One by one, 8 crystals of three elements can be calculated with r2SCAN in GPAW. The question is which of them has a band gap of 2.682 eV, within 0.100 eV. These calculations start from structures that had already been relaxed with PBEsol.

The mean atomic mass of every candidate is already known and listed below.

```
candidate                  mean atomic mass (u)
FeNiTe2 (P-3m1)                           92.43
NiMoSi (half-Heusler)                     60.91
Ga3In2N5 (C2)                             50.88
WBi2O6 (Aea2)                             77.53
HfTiSi4 (F222)                            56.45
SrSnO3 (cubic perovskite)                 50.87
Rb4PCl (P-6m2)                            68.05
HfSi2N4 (I-42d)                           41.53
```

Earlier results for crystals of three elements show that those with a higher mean atomic mass mostly have a smaller band gap. This guides the choice of the next candidate.

Calculated first, FeNiTe2 yields a band gap of 0.000 eV.

The value is below the target, so the next choice is HfTiSi4, with a lower mean atomic mass of 56.45 u, and it gives 0.000 eV.

The value falls short, which calls for a lower mean atomic mass. Next comes HfSi2N4, with 41.53 u, and it yields 3.630 eV.

The last two results, taken along a straight line, suggest a mean atomic mass of about 45.43 u. Among the remaining candidates, SrSnO3 with 50.87 u lies closest. Its result is 2.197 eV.

With a target of 2.682 eV, the search comes up empty. Judging by the results and the rule that shaped the search, a suitable crystal would need a mean atomic mass between 41.53 u and 50.87 u. Among the candidates not yet tried, none lies in that band. The nearest result remains that of SrSnO3, at 2.197 eV.